Searching crystals that contain zirconium for a wanted elastic constant C44

Among 10 crystals that contain zirconium, we looked for one with an elastic constant C44 of 111.6 GPa, within 7.0 GPa. The elastic constant C44 was calculated with PET-OMAD-S in UPET 0.3.1, candidate by candidate.

Earlier work had computed the volume per atom for all candidates. The values follow.

```
candidate              volume per atom (Å³)
Zr3HfWC5 (R3m)                         12.0
Zr3Hf3WN7 (I4mm)                       11.3
Zr2Nb3N5 (R-3m)                        11.0
ZrPdGe (half-Heusler)                  18.8
ZrBe5 (P6/mmm)                         10.2
ZrSn5N8 (F-43m)                        13.3
Zr3TeSe3S2 (R3)                        25.0
Zr2Nb2CN3 (P4mm)                       11.3
ZrVWC3 (P3m1)                          10.5
ZrCuAgHgS4 (I-4)                       22.1
```

Earlier results for crystals that contain zirconium showed a pattern. Those with a larger volume per atom mostly had a lower elastic constant C44. This guided the choice.

First came Zr3TeSe3S2. Its elastic constant C44 was 10.7 GPa. This was too low. We picked ZrPdGe, with a smaller volume per atom of 18.8 Å³. The result was 58.1 GPa. From the last two results, a straight line pointed to a volume per atom near 11.8 Å³. We took Zr3HfWC5, whose volume per atom was 12.0 Å³. It gave 193.6 GPa. Above the target. A crystal with a larger volume per atom was needed. We took ZrSn5N8 (13.3 Å³), which gave 112.4 GPa. This was the one. It met the target of 111.6 GPa, and the search ended after four runs.